Search over biaxial strain in the (0001) plane for a set minimum direct gap in Al3Ga5Se8 (P3m1)

Target: a minimum direct gap of 2.258 eV for Al3Ga5Se8 (P3m1), within 0.050 eV. The setting varied is biaxial strain in the (0001) plane, and each run uses r2SCAN+rVV10 in VASP 6.6.1. Structures come from an earlier relaxation with r2SCAN+D3(BJ). The available settings are limited to -2, -1, 0, +1 and +2 %.

At +2 %, the first result is 1.269 eV.

Because the opening run sat at an extreme of the range and fell short, the search can move in one direction only. 0 % is next and yields 1.758 eV.

The straight line through the two most recent runs meets the target at about −2.0 %. At −2 %, the nearest setting, the result is 2.281 eV.

This is within the tolerance, so the search ends.